## Step by step: setting the density of SiGeO4 (Cmmm) with the strain along [100] under uniaxial stress

Here we search for the strain along [100] under uniaxial stress that gives SiGeO4 (Cmmm) a density of 5.223 g/cm³, to within 0.006 g/cm³. The calculations are done with PBEsol, using VASP. The settings available to us are limited to -1.5, -0.75, 0, +0.75 and +1.5 %, so the search has to stay within these values.

As a starting point we choose 0 %, and the calculation gives 5.286 g/cm³. The value so far is too high. We know that stretching a crystal usually lowers its density, so the next setting should lie on the side this points to. We try +0.75 %, which gives 5.256 g/cm³. If we draw a straight line through the last two results, it meets the target at roughly +1.58 %. We take the closest available setting, +1.5 %, and get 5.227 g/cm³. We have reached 5.223 g/cm³ within the tolerance, and the search ends here.